## Searching films with (001) faces for a wanted ionisation energy

To find which of 10 films with (001) faces comes within 0.1 eV of an ionisation energy of 4.5 eV, I ran PBE in the unnamed code for one candidate at a time.

Earlier calculations already give the mean nearest-neighbour distance of every candidate. They are listed below.

```
candidate,crystal structure,film,mean nearest-neighbour distance (Å)
Pb3Se2S(001),Immm,19.6 Å,2.964
Sc3Al2N5(001),–,"11 Å, Al at the surface",2.108
HfSe2(001),P2_1/c,13.2 Å,2.607
SiGeO4(001),P2_1,14.3 Å,1.654
RbBiO2(001),C2/c,10.1 Å,2.275
SnF2(001),P4_12_12,19.3 Å,2.106
ScAl2InO6(001),P2_1/c,5.1 Å,1.863
PdTe2(001),Pa-3,6.8 Å,2.717
KSbSe2(001),P2/c,6.3 Å,2.743
CdAs(001),Pbca,12.3 Å,2.567
```

Among films with (001) faces, a larger mean nearest-neighbour distance has mostly gone with a lower ionisation energy in earlier results. That guided the choice here.

The search begins with KSbSe2(001), whose ionisation energy is 4.9 eV.

The result is above the target, so I took Pb3Se2S(001), with a larger mean nearest-neighbour distance of 2.964 Å. It gives 4.5 eV.

This crystal is the one being sought, so the search ends after two runs.